Here I determine the biaxial strain in the (0001) plane at which SiC (P6_3mc) reaches a strain normal to the plane of −0.29 %, within 0.06 %, by calculation with PBE in VASP 6.6.1. The settings available to me are -3, -1.5, +1.5 and +3 %, and nothing in between.

Starting at −3 %, I get 0.61 %.

With the value too high, I use the fact that a crystal that is stretched in a plane usually gets thinner across it and pick +1.5 % next. This gives −0.27 %.

This is within the tolerance, so the search ends here after two runs.